### Screening crystals that contain strontium by maximum zone-centre phonon frequency without LO shift

Out of 9 crystals that contain strontium, we look for one with a maximum zone-centre phonon frequency without LO shift of 213.4 cm⁻¹, within 20.0 cm⁻¹, and compute the maximum zone-centre phonon frequency without LO shift one candidate at a time with SevenNet-l3i5 in SevenNet 0.13.0. We know the bulk modulus of every candidate from earlier calculations. The table shows them.

```
candidate   structure  bulk modulus (GPa)
SrNb2C2          P2/m                  99
SrMg2N2          P4mm                  68
Sr2Cd5Co5       P-6m2                  57
Sr3ZrTi2O9      P-3m1                 158
SrHg        CsCl type                  29
Sr2HfRuO6        C2/m                 167
Sr2AlBiO6      P4/mmm                 125
Sr3Si2P4         C2/c                  47
Sr4ZrO6          R-3c                  85
```

We lean on a trend from earlier results. In crystals that contain strontium, the ones with a higher bulk modulus mostly show a higher maximum zone-centre phonon frequency without LO shift, and that tells us where to look. We start with SrMg2N2, and its maximum zone-centre phonon frequency without LO shift comes out at 575.2 cm⁻¹. The result is above the target, so we go for a lower bulk modulus. With SrHg, at 29 GPa, we get 67.9 cm⁻¹. A straight line through the last two results aims at a bulk modulus near 40 GPa. So we run Sr3Si2P4, whose bulk modulus of 47 GPa is the closest left, and get 432.5 cm⁻¹. Here the search comes up empty. The rule and the data so far tell us to look for a bulk modulus between 29 GPa and 47 GPa. We go through the remaining candidates, and none of them lies there. Of all the results, the value for SrHg, 67.9 cm⁻¹, comes nearest.